This search looks among 11 magnesium vacancies in crystals that contain oxygen for one with a defect formation energy of 8.699 eV, within 0.100 eV. Candidates are calculated one by one with r2SCAN in the unnamed plane-wave code.

The outward shift of the neighbours of every candidate is known from earlier calculations. We list them below.

```
candidate,crystal structure,defect,mean outward shift of neighbours (Å)
MgGaInO4,R3m,"Mg vacancy, cell of 27 atoms",0.151
Sr2MgWO6,I4/m,"Mg vacancy, cell of 39 atoms",0.063
Mg2TiGeO6,R3,"Mg vacancy (site 2 of 2), cell of 39 atoms",0.108
Mg2ZnHgO4,Amm2,"Mg vacancy, cell of 31 atoms",0.242
MgCdSiSnO6,R3,"Mg vacancy, cell of 69 atoms",0.119
MgSiO3,R3c,"Mg vacancy, cell of 39 atoms",0.090
Mg5ZnO6,Cm,"Mg vacancy (site 4 of 5), cell of 35 atoms",0.178
Mg6NiO8,Fm-3m,"Mg vacancy, cell of 29 atoms",0.081
Mg2BiO4,spinel,"Mg vacancy, cell of 27 atoms",0.217
MgO,wurtzite,"Mg vacancy, cell of 47 atoms",0.216
MgAl2O4,spinel,"Mg vacancy, cell of 27 atoms",0.109
```

For magnesium vacancies in crystals that contain oxygen, earlier results link the outward shift of the neighbours and the defect formation energy. A larger outward shift of the neighbours mostly means a lower defect formation energy. The choice of candidates follows this rule.

For the Mg vacancy in Mg2ZnHgO4, the first candidate, the calculated defect formation energy is 8.137 eV.

This is under the target. Next is the Mg vacancy in Mg2BiO4, with a smaller outward shift of the neighbours of 0.217 Å. The result is 7.035 eV.

The result for the Mg vacancy in Mg2BiO4 went the wrong way. The outward shift of the neighbours is clearly not the only factor. The search goes on. Since the value is too low, we move to a smaller outward shift of the neighbours. The candidate is the Mg vacancy in MgGaInO4 (0.151 Å), which gives 9.653 eV.

By a linear estimate, the target needs an outward shift of the neighbours of about 0.175 Å. Among the remaining crystals, the Mg vacancy in Mg5ZnO6 is closest at 0.178 Å. Its result is 8.753 eV.

The value fits the target within the tolerance. The search ends after four runs.